Which of these 8 crystals of three elements has a mean nearest-neighbour distance of 2.7677 Å, within 0.0400 Å? We find out by calculating mean nearest-neighbour distance for one candidate after another with PET-MAD-S 1.6 in UPET. Here's the mean atomic mass of each candidate, which we already know:

```
candidate  structure  mean atomic mass (u)
Sn2TeS3         Imm2                  76.9
WSiC2            R3m                  59.0
Si5Ge6Sn          Pm                  57.9
KAgCl2         P-3m1                  54.5
Ta2AlCu         Pmmm                 113.1
Hf4AlGa         I422                 135.1
BaSO4           Cmcm                  38.9
BeSiN2          P3m1                  16.3
```

So to pick the next candidate, we lean on what earlier results show for crystals of three elements: those with a higher mean atomic mass mostly have a larger mean nearest-neighbour distance.

Our first calculation is for BaSO4, and it gives 1.6865 Å. Too low. Next is Ta2AlCu, whose mean atomic mass is higher at 113.1 u, and it gives 2.7435 Å. That's within the tolerance of the target, so we have found our crystal.